From a set of 10 crystals that contain vanadium, a crystal with a density of 9.21 g/cm³ (tolerance 0.20 g/cm³) is sought. The calculations are carried out with SevenNet-l3i5 in SevenNet 0.13.0, for one candidate at a time.

Each candidate is listed below with its previously known mean atomic mass.

<table>
<tr><th>candidate</th><th>structure</th><th>mean atomic mass (u)</th></tr>
<tr><td>TiVSi2Ge2</td><td>F222</td><td>50.04</td></tr>
<tr><td>Zr2VRe3</td><td>P6_3/mmc</td><td>132.00</td></tr>
<tr><td>HfVN2</td><td>Pmma</td><td>64.36</td></tr>
<tr><td>HfTiV2O8</td><td>Immm</td><td>38.02</td></tr>
<tr><td>V2InC</td><td>P6_3/mmc</td><td>57.18</td></tr>
<tr><td>V3Cr</td><td>Fm-3m</td><td>51.21</td></tr>
<tr><td>VFeO3</td><td>R3c</td><td>30.96</td></tr>
<tr><td>HfVO4</td><td>Cmmm</td><td>48.90</td></tr>
<tr><td>VSO5</td><td>Pnma</td><td>23.29</td></tr>
<tr><td>TiV3N4</td><td>Pm-3m</td><td>32.09</td></tr>
</table>

Earlier results for crystals that contain vanadium show that those with a higher mean atomic mass mostly have a higher density. This trend guides the choice of the next candidate.

The first candidate is Zr2VRe3, whose density comes out as 12.59 g/cm³. With the value too high, HfVN2 is chosen next for its lower mean atomic mass of 64.36 u. The calculation returns 10.20 g/cm³. From the last two results, a linear estimate suggests a mean atomic mass of about 36.34 u. The nearest candidate still available is HfTiV2O8, with a mean atomic mass of 38.02 u. It returns 5.75 g/cm³. The straight line defined by the last two results meets the target at a mean atomic mass of approximately 58.50 u. The next calculation is therefore for V2InC, whose mean atomic mass of 57.18 u is the closest available, and it gives 7.05 g/cm³. After four runs, the search is closed without a result. The rule used to select candidates, taken together with the values already computed, places the required mean atomic mass between 57.18 u and 64.36 u. No untried candidate lies in this range. Of the crystals examined, HfVN2 came nearest, with 10.20 g/cm³.